For CuSe (Cmcm), I determine with vdW-DF-C09 calculations in SIESTA the biaxial strain in the (001) plane at which the strain normal to the plane comes to −0.5 % within 0.1 %. The settings available to me were -1.6, -0.8, +0.8 and +1.6 %, and I have no results in between.

I start at +1.6 % and obtain −1.1 %.

At this point my result was too low. It is known that a crystal that is stretched in a plane usually gets thinner across it, so the next setting I chose was −0.8 %, and it yielded 0.5 %.

From a linear estimate based on the last two runs, I expect the target near +0.70 %. I run the closest available setting, +0.8 %, and obtain −0.6 %.

This is close enough to −0.5 % to meet the tolerance, and I stopped there.

The table below lists all runs described above, in the order in which I performed them.

```
strain (%),normal strain (%)
1.6,-1.1
-0.8,0.5
0.8,-0.6
```